# Screening crystals of three elements by effective hole mass

Among 15 crystals of three elements, we want one with an effective hole mass of 1.7 mₑ, give or take 0.1 mₑ. The calculations use PBE+D3(BJ) in VASP 6.6.1 and treat one candidate per run. Earlier calculations have already provided the band gap of these candidates. They are listed here.

```json
[
  {"candidate": "Hf5Se7S3 (Cm)", "band gap (eV)": 0.426},
  {"candidate": "SrCaH4 (P4/nmm)", "band gap (eV)": 0.420},
  {"candidate": "Mg2ZnCl6 (C2/m)", "band gap (eV)": 4.647},
  {"candidate": "Pd3P2S8 (P-3m1)", "band gap (eV)": 1.389},
  {"candidate": "Ga3InSe4 (Cm)", "band gap (eV)": 0.558},
  {"candidate": "GaInP2 (P-4m2)", "band gap (eV)": 0.954},
  {"candidate": "Sb4Se3S3 (P2_1/m)", "band gap (eV)": 0.776},
  {"candidate": "W3MoS8 (Pmm2)", "band gap (eV)": 0.816},
  {"candidate": "Hf3Se2S4 (P3m1)", "band gap (eV)": 0.488},
  {"candidate": "BeBrCl (Pbam)", "band gap (eV)": 5.656},
  {"candidate": "Al4SeS3 (P-3m1)", "band gap (eV)": 1.285},
  {"candidate": "NbSbF8 (Cmmm)", "band gap (eV)": 1.947},
  {"candidate": "Zr4SeS7 (P3m1)", "band gap (eV)": 0.329},
  {"candidate": "AlGaO3 (R3c)", "band gap (eV)": 3.804},
  {"candidate": "GaIn3S4 (Pm)", "band gap (eV)": 0.830}
]
```

In earlier results for crystals of three elements, the effective hole mass has mostly been larger where the band gap is larger, so the band gap serves as a guide for picking candidates.

The search begins with Pd3P2S8, whose effective hole mass is 1.2 mₑ. The target lies above this result, so the search continues with NbSbF8, which has a larger band gap of 1.947 eV. It yields 1.7 mₑ. Its result is within the tolerance, so the search stops here with this crystal as the answer.